### Worked exercise: searching films that contain niobium for a given surface energy

We look for a crystal with a surface energy of 0.5 J/m², give or take 0.1 J/m², among 12 films that contain niobium. The calculations use r2SCAN+rVV10 in the unnamed code and are done for one candidate at a time. We start from known values. The mean nearest-neighbour distance of each candidate has been calculated before, and the table shows the results.

| candidate | crystal structure | film | mean nearest-neighbour distance (Å) |
|---|---|---|---|
| NbVO5(010) | Cm | 9.2 Å | 1.74 |
| Nb2Ni(100) | I4/mcm | 12.3 Å | 2.54 |
| Nb2Al3Cu(10-10) | P6_3/mmc | 8.8 Å | 2.59 |
| Nb2O5(010) | Pmmn | 19.3 Å | 1.86 |
| NbNiO4(001) | P2/c | 9.9 Å | 1.86 |
| NbWMo2(010) | Cmm2 | 6.8 Å | 2.70 |
| Nb8In(110) | I4/mmm | 13.9 Å | 2.80 |
| Ba2YNbO6(110) | Fm-3m | 9.0 Å | 2.15 |
| LiNbO3(0001) | R-3 | 18.9 Å | 1.92 |
| MgNb2S4(001) | Pnnm | 5.0 Å | 2.40 |
| NbN(11-20) | WC type | 14.6 Å | 2.18 |
| NbAlO4(010) | Pbcn | 16.9 Å | 1.85 |

Earlier calculations on films that contain niobium show that the surface energy mostly increases with the mean nearest-neighbour distance. This rule, which we apply only to films that contain niobium, guides the choice. We start with Nb8In(110). The calculation gives 2.9 J/m². Since the value is too high, we look for a smaller mean nearest-neighbour distance. LiNbO3(0001), at 1.92 Å, gives 0.5 J/m². The result fits the target of 0.5 J/m², so this is the crystal we wanted. In all, the search took two runs.